**Finding the strain along [110] under uniaxial stress that gives ScN (rock salt) a chosen volume per atom**

For ScN (rock salt), we searched for the strain along [110] under uniaxial stress at which the volume per atom equals 11.386 Å³ to within 0.020 Å³, using PBE as implemented in CP2K. Only the settings -2.4, -1.2, 0, +1.2 and +2.4 % are accessible in these calculations.

A first run at 0 % gives 11.477 Å³. At this point the value is too high. It is known that stretching a crystal usually gives it more volume. Following this, we chose −2.4 %, which gives 11.303 Å³. The linear estimate based on the last two runs is about −1.3 %. At −1.2 %, the nearest setting available, the result is 11.389 Å³. This is within the tolerance of the target, and the search ends here.